We look for a crystal among 10 crystals of space group Cm whose Young's modulus is 66.69 GPa, to within 5.00 GPa. Each candidate is calculated separately with SevenNet-l3i5, using SevenNet.

Earlier calculations already give the mean nearest-neighbour distance for every candidate. These values are collected in the following table.

<table>
<tr><th>candidate</th><th>mean nearest-neighbour distance (Å)</th></tr>
<tr><td>Al6Sb3As2P</td><td>2.5030</td></tr>
<tr><td>LaScTa2O8</td><td>1.9933</td></tr>
<tr><td>Cd6Te3Se2S</td><td>2.7026</td></tr>
<tr><td>Ga5InSb3As3</td><td>2.5610</td></tr>
<tr><td>Co3Ni3Sn4Te3S</td><td>2.4234</td></tr>
<tr><td>YScGa4N6</td><td>2.0031</td></tr>
<tr><td>Cd3HgTe2S2</td><td>2.6575</td></tr>
<tr><td>Al3BiO6</td><td>1.8735</td></tr>
<tr><td>Si7Ge2Sn2C</td><td>2.2731</td></tr>
<tr><td>TaNb2VP4</td><td>2.4693</td></tr>
</table>

To guide the choice, we rely on a trend seen in earlier results for crystals of space group Cm: where the mean nearest-neighbour distance is larger, the Young's modulus is mostly lower. The first calculation, for Cd6Te3Se2S, gives 33.92 GPa. That is too low, so a crystal with a smaller mean nearest-neighbour distance is next: Ga5InSb3As3, with a mean nearest-neighbour distance of 2.5610 Å. It gives 55.88 GPa. From a linear estimate through the two most recent results, the target should lie at a mean nearest-neighbour distance of about 2.4913 Å. The next candidate is Al6Sb3As2P, with 2.5030 Å, and it gives 63.93 GPa. Hence this crystal is the one we set out to find, and the search ends.